Among 11 crystals of space group Cm, we seek one with a band gap of 0.342 eV ± 0.030 eV, computing candidates in turn with PBE using FLEUR. Before these calculations, each structure was relaxed with PBE+D3(BJ).

Each candidate's mean atomic mass is available beforehand:

```
candidate,mean atomic mass (u)
AlInTe3,104.9
Mo2SeS3,61.2
TiMoS4,45.3
WMo2S6,63.1
ZrHf2TeSeS4,87.0
TaMoSe4,98.8
Pt2Se3S,109.9
WMoS4,68.0
AlInS3,47.6
Bi2Sb2Se3S3,99.5
Re2SeS3,91.3
```

The choice is guided by earlier results for crystals of space group Cm: those with a higher mean atomic mass mostly have a smaller band gap.

The first candidate, AlInS3, gives 1.141 eV. The value is too high. Re2SeS3, with a higher mean atomic mass (91.3 u), gives 0.000 eV. Too low. A lower mean atomic mass is needed, so WMoS4 (mean atomic mass 68.0 u) is calculated, giving 0.809 eV. Joining the last two results by a straight line gives a mean atomic mass of about 81.5 u for the target. ZrHf2TeSeS4, with 87.0 u, is nearest and gives 0.344 eV. This crystal fulfils the requirement, and the search is complete after four runs.